## Finding the biaxial strain in the (100) plane that gives Si5GeN8 (I-4) a chosen minimum direct gap

This section looks for the biaxial strain in the (100) plane at which Si5GeN8 (I-4) has a minimum direct gap of 3.509 eV. A deviation of 0.040 eV is allowed. The calculations use optB88-vdW in SIESTA 5.4.2. The atomic positions and cells were relaxed with r2SCAN beforehand. Runs are possible only at the following settings: 0, +1.5, +3 and +4.5 %.

I started at 0 %. This gives 3.937 eV. A value above the target at the end of the range leaves only one direction open. The run with +1.5 % comes next and gives 3.808 eV.

A straight line through the last two runs reaches the target at about +5.0 %. The nearest available setting is +4.5 %. It gives 3.403 eV. The results at +1.5 % and +4.5 % are on opposite sides of the target. I therefore chose +3 %, which lies between them. The result is 3.626 eV. The settings +3 % and +4.5 % are neighbours. The target of 3.509 eV lies between their results. Neither result is within the tolerance. The closest one is +4.5 %, with 3.403 eV. A straight line between the two results reaches the target at about +3.8 %.